Among 14 crystals of space group R-3m, the search is for a crystal with an elastic constant C44 of 171 GPa, allowing 6 GPa. Each candidate's elastic constant C44 is computed in turn with PET-OMat-S in UPET. The following table gives the volume per atom for every candidate, taken from earlier calculations.

```
candidate   volume per atom (Å³)
Ti3NbN4                     10.0
Ni4CuPdSn2                  13.7
CoRuSi2Ge2                  15.1
Rb3Ag3As2                   31.8
Sr3Mn2O8                    14.2
Ti3Mo2N5                     9.8
Ta5Al2C3                    13.9
MoSn3S8                     24.3
Ni4CuAgSn2                  14.0
In2AsP                      22.5
Al2Co2Ag                    13.9
LiGaS2                      16.8
TbLuTe2                     28.5
Hf2WMo2C5                   11.2
```

In crystals of space group R-3m, as earlier calculations show, a larger volume per atom mostly coincides with a lower elastic constant C44. The search takes this tendency as its guide.

The first candidate is Al2Co2Ag, whose elastic constant C44 comes out as 47 GPa. Too low, then. Moving to a smaller volume per atom leads to Ti3NbN4 (10.0 Å³), for which the calculation returns 173 GPa. This crystal is therefore the one sought, and the search ends here.